## Search over pressure for a chosen volume per atom of MoP (WC type)

For MoP (WC type), the pressure that gives a volume per atom of 14.02 Å³, within 0.02 Å³, is sought with PBEsol calculations in the unnamed code. The search is limited to runs at 0, 2, 4 and 6 GPa.

Starting at 0 GPa gives 14.13 Å³. Because pressure lowers the volume per atom, a value that is too high points to 4 GPa. That setting gives 13.90 Å³. On a straight line through the last two points, the target lies at about 1.9 GPa. A run at the nearest setting, 2 GPa, gives 14.01 Å³. That meets the target of 14.02 Å³ within tolerance. The search stops here, after three runs.